We sought, among 13 crystals that contain copper, a crystal with a maximum zone-centre phonon frequency without LO shift of 376 cm⁻¹ to within 7 cm⁻¹. Candidates were calculated one after another with PET-OMat-S using UPET 0.3.1. The mean nearest-neighbour distance of each candidate, known from earlier calculations, is listed in the following table.

| candidate | structure | mean nearest-neighbour distance (Å) |
|---|---|---|
| Co2CuAg3 | P2/m | 2.598 |
| CuAuCl2 | P3m1 | 2.299 |
| MgCu3HgS5 | R3m | 2.312 |
| FeCuSeO | P3m1 | 2.115 |
| CoCu3 | Cu3Au type | 2.543 |
| CrIn2FeCu4 | R-3m | 2.636 |
| CoCu2Au3Sn6 | P-3m1 | 2.672 |
| CuAgAu2 | Heusler | 2.779 |
| TiGa5Cu2 | I4/mmm | 2.677 |
| CoNi2Cu4Pt | P4mm | 2.471 |
| NiCuRh | P3m1 | 2.537 |
| Cu3AsS4 | P-43m | 2.286 |
| CuAuPtRu | Pmm2 | 2.682 |

The choice of candidates was guided by earlier results for crystals that contain copper, in which a larger mean nearest-neighbour distance mostly goes with a lower maximum zone-centre phonon frequency without LO shift.

We began with NiCuRh, for which the maximum zone-centre phonon frequency without LO shift is 253 cm⁻¹. With the value below the target, the search moved to FeCuSeO, a crystal with a smaller mean nearest-neighbour distance (2.115 Å), which gives 380 cm⁻¹. As this value matches the target within the tolerance, the search ends with this crystal, after two runs in total.